To find the biaxial strain in the (10-10) plane at which In2Cu2Au (P3m1) has an in-plane stress of 3.09 GPa (within 0.30 GPa), I did a series of PBEsol runs with the unnamed code. Bear in mind that the only settings available for runs are -2, -1, +1 and +2 %.

Starting at +1 %, I obtained 1.47 GPa.

So far the value had come out too low. As more stretching needs more tensile stress, the sensible next step was +2 %, and that run gave 3.05 GPa.

That falls within the tolerance, so no further runs were needed.